## Which of the crystals that contain indium had the maximum zone-centre phonon frequency without LO shift we wanted

The question was which of 14 crystals that contain indium had a maximum zone-centre phonon frequency without LO shift of 313 cm⁻¹, within 10 cm⁻¹. We calculated the maximum zone-centre phonon frequency without LO shift one candidate at a time, with PET-OMat-S+D3(BJ) in UPET.

Here is the mean nearest-neighbour distance for each candidate, as known from earlier calculations.

| candidate | mean nearest-neighbour distance (Å) |
|---|---|
| Ga4In3As7 (R3m) | 2.50 |
| Al2InAs2N (I-4m2) | 2.25 |
| GaIn3S4 (P3m1) | 2.49 |
| GaIn3Se3S (Pm) | 2.55 |
| In8Se5S3 (Pm) | 2.59 |
| Ga2InN3 (C222) | 2.00 |
| In8As5P3 (Pm) | 2.59 |
| ZnIn4CdSe8 (C2) | 2.57 |
| ScInN2 (R3m) | 2.11 |
| Al2Ga2InP5 (R3m) | 2.37 |
| LiInNCl (R3m) | 2.29 |
| InTe (R3m) | 2.82 |
| In8Se5S3 (P3m1) | 2.62 |
| Al2GaIn3P6 (P3m1) | 2.42 |

Earlier results for crystals that contain indium showed that those with a larger mean nearest-neighbour distance mostly had a lower maximum zone-centre phonon frequency without LO shift. We used that to guide the choice.

Our first calculation was for In8Se5S3 (Pm) and gave a maximum zone-centre phonon frequency without LO shift of 277 cm⁻¹.

To bring the value up, the next pick had a smaller mean nearest-neighbour distance. It was GaIn3Se3S, whose mean nearest-neighbour distance was 2.55 Å, and the result was 282 cm⁻¹.

The value was too low. Next came Ga4In3As7, a crystal with a smaller mean nearest-neighbour distance (2.50 Å), and it gave 260 cm⁻¹.

Ga4In3As7 broke the rule of thumb and moved away from the target, so more than mean nearest-neighbour distance was at play. The search went on. Since the result was below the target, we moved to a smaller mean nearest-neighbour distance and took Al2GaIn3P6 (2.42 Å), which gave 451 cm⁻¹.

We drew a straight line through the last two points, which hit the target at a mean nearest-neighbour distance of about 2.48 Å. The closest remaining candidate was GaIn3S4 (2.49 Å), and it came out at 306 cm⁻¹.

So this was the crystal we had been looking for.